The question is at which biaxial strain in the (110) plane the density of Mn2ZnTe4 (spinel) reaches 5.888 g/cm³, within 0.007 g/cm³. Calculations with SevenNet-l3i5 in SevenNet are used to answer it. The accessible settings are limited to -0.8, 0, +0.8 and +1.6 %, and the answer is therefore confined to these values.

The first run, at 0 %, gave 5.934 g/cm³.

Since the value so far is too high and stretching a crystal usually lowers its density, the search continued with +1.6 %. This run gave 5.839 g/cm³.

The last two results, joined by a straight line, indicate roughly +0.77 %. At +0.8 %, the closest setting, the result was 5.887 g/cm³.

The result agrees with the target of 5.888 g/cm³ within the tolerance, so no further runs are needed. The search took three runs.